The target is a density of 5.17 g/cm³ for AlGaIn2Sb4 (Cm), within 0.01 g/cm³. To find the share of Ga replaced by B that gives it, runs with MACE-MPA-0 in MACE were made. Calculations can only be run at 0, 33.3, 66.7 and 100 %.

Starting at 0 %, the calculation yields 5.13 g/cm³. A value that is too low, from a first run at an extreme setting, leaves settings on one side only. Next in line was 33.3 %, which gave 5.17 g/cm³. That is close enough to 5.17 g/cm³, so the search stops after two runs.